This search covers 13 crystals that contain nitrogen. The goal is a mean nearest-neighbour distance of 1.7811 Å, within 0.0200 Å. Candidates are calculated one at a time with revPBE+D3(BJ) in CP2K.

We already have the mean atomic mass of each candidate. The table shows these values.

```
candidate  structure  mean atomic mass (u)
Al2InP2N        P3m1                  40.8
Si3N4          Fd-3m                  20.0
Al2InAsN2       P3m1                  45.3
GaBPN          P-6m2                  31.4
AlB2AsN2          Cm                  25.3
Ca4SbBr2N      I-4m2                  57.0
In3SbPN         P3m1                  85.2
AlN        rock salt                  20.5
GaInN2           R3m                  53.1
Sn3N4          Fd-3m                  58.9
AlN         P6_3/mmc                  20.5
Ge3N4          Fd-3m                  39.1
Al2AsN         P-4m2                  35.7
```

For crystals that contain nitrogen, earlier results link two properties. A higher mean atomic mass mostly comes with a larger mean nearest-neighbour distance. We pick candidates with this in mind. The first calculation is for AlN (P6_3/mmc). It gives 1.8844 Å. The result is above the target. The next candidate should have a lower mean atomic mass. We take Si3N4, whose mean atomic mass is 20.0 u. It gives 1.7912 Å. The value agrees with 1.7811 Å within the tolerance. So this crystal is the one we wanted.